Matching a wanted ionisation energy within films with (110) faces

There are 16 candidates, all films with (110) faces. The goal is an ionisation energy of 7.90 eV, with a tolerance of 0.10 eV. Calculations use PBEsol in Quantum ESPRESSO, one crystal at a time.

Earlier calculations give the band gap of each candidate:

| candidate | crystal structure | film | band gap (eV) |
|---|---|---|---|
| BaCdTe2(110) | – | 10 Å, Cd at the surface | 0.4 |
| Na4H3F(110) | P4/mmm | 4.7 Å | 3.2 |
| TiS2(110) | I-42d | 5.7 Å | 1.0 |
| PbS(110) | rock salt | 8.3 Å | 1.2 |
| GaAlN2(110) | – | 10 Å, Al at the surface | 0.7 |
| Mg4ZnO5(110) | C2/m | 8.5 Å | 1.8 |
| SrGeF6(110) | Fm-3m | 14.9 Å | 4.7 |
| Al2O3(110) | C2/m | 11.3 Å | 2.7 |
| Zn2GeO4(110) | I-42d | 12.6 Å | 2.0 |
| Ba2MgSO6(110) | Fm-3m | 8.2 Å | 1.1 |
| AlPO4(110) | C222_1 | 10.2 Å | 5.1 |
| Cs2SnCl6(110) | Fm-3m | 11.0 Å | 2.7 |
| ZrSiO4(110) | – | 9 Å, O at the surface | 4.3 |
| LiF(110) | rock salt | 9.9 Å | 6.2 |
| Ga2InN3(110) | Cmc2_1 | 9.9 Å | 1.1 |
| LiAsSe2(110) | C2/m | 5.4 Å | 0.4 |

Earlier results for films with (110) faces show a trend. Those with a larger band gap mostly have a higher ionisation energy. This guides the choice.

1. Candidate one is GaAlN2(110). Result: 4.40 eV.
2. The value lies below the target. A candidate with a larger band gap is needed. AlPO4(110), at 5.1 eV, gives 8.16 eV.
3. By a linear estimate, the target lies near a band gap of 4.8 eV. The next candidate is SrGeF6(110) (4.7 eV), the closest left. It gives 7.94 eV.

This crystal fits the requirement. No further candidates are needed.